**Searching crystals that contain silicon for a target Grüneisen parameter**

Which of 10 crystals that contain silicon had a Grüneisen parameter of 0.907, within 0.050? To find out, we calculated the Grüneisen parameter of one candidate at a time, using PBEsol in VASP 6.6.1. The following table shows the formation energy for each candidate, taken from earlier calculations.

| candidate | structure | formation energy (eV/atom) |
|---|---|---|
| Si2GeSn | P-4m2 | 0.1104 |
| Li2SiO3 | Cmc2_1 | −2.6164 |
| MgSiS3 | R-3 | −0.9031 |
| SiC | P-6m2 | −0.0907 |
| TiNiRuSi2 | I-4m2 | −0.6220 |
| CdCu2SiTe4 | I-42m | −0.1361 |
| Co2NiSi3 | P4/mmm | −0.4909 |
| LiNi2Si | Heusler | −0.5457 |
| CrSi2 | P6_222 | −0.4698 |
| Si3GeO8 | Pmmm | −2.5383 |

Among crystals that contain silicon, a higher formation energy had mostly gone together with a smaller Grüneisen parameter in earlier results. This pattern helped us decide which candidate to try.

We began with Si2GeSn and obtained a Grüneisen parameter of 0.573. The result was below the target. We therefore picked CrSi2, with a lower formation energy of −0.4698 eV/atom, and got 1.646. Using a linear estimate from the last two results, we expected the target at a formation energy of about −0.0702 eV/atom. Among the remaining candidates, SiC was nearest, at −0.0907 eV/atom. It gave 0.577. A straight line through the last two results gave about −0.2077 eV/atom for the formation energy we needed. The closest candidate still available was CdCu2SiTe4, at −0.1361 eV/atom, and it gave 0.856. After four runs, the search ended without finding the crystal. The results, together with the rule we followed, put its formation energy between −0.4698 eV/atom and −0.1361 eV/atom. None of the remaining candidates lay in that window. The nearest value we obtained was 0.856, for CdCu2SiTe4.